Target maximum zone-centre phonon frequency without LO shift among crystals of space group P3m1

This section searches 11 crystals of space group P3m1 for a maximum zone-centre phonon frequency without LO shift of 950.6 cm⁻¹ ± 30.0 cm⁻¹. Calculations use PET-OMat-S in UPET, one candidate at a time. For each candidate, the volume per atom from earlier calculations is listed below.

```json
[
  {"candidate": "CdCu3S4", "volume per atom (Å³)": 19.47},
  {"candidate": "ZnHg2SeS2", "volume per atom (Å³)": 25.81},
  {"candidate": "Ru2SiGe3", "volume per atom (Å³)": 17.25},
  {"candidate": "MgCd2HgS4", "volume per atom (Å³)": 25.57},
  {"candidate": "ScAlB2N4", "volume per atom (Å³)": 9.11},
  {"candidate": "MoSiN2", "volume per atom (Å³)": 10.56},
  {"candidate": "Si5Sn3C4", "volume per atom (Å³)": 16.48},
  {"candidate": "Si5PbC6", "volume per atom (Å³)": 11.68},
  {"candidate": "Mg3Zn2CdSe6", "volume per atom (Å³)": 26.32},
  {"candidate": "Ta3NbC2N2", "volume per atom (Å³)": 13.79},
  {"candidate": "Al3AsP2", "volume per atom (Å³)": 21.73}
]
```

The choice of the next candidate follows a trend seen in earlier results for crystals of space group P3m1: a larger volume per atom mostly comes with a lower maximum zone-centre phonon frequency without LO shift.

Candidate 1: Mg3Zn2CdSe6, result 311.4 cm⁻¹.

Since the value is below the target, Si5PbC6 is chosen for its smaller volume per atom (11.68 Å³). Result: 918.3 cm⁻¹.

Linear estimate from the last two results: volume per atom ≈ 10.90 Å³. Nearest remaining candidate: MoSiN2 (10.56 Å³), result 947.8 cm⁻¹.

This is the crystal being searched for, and the search ends.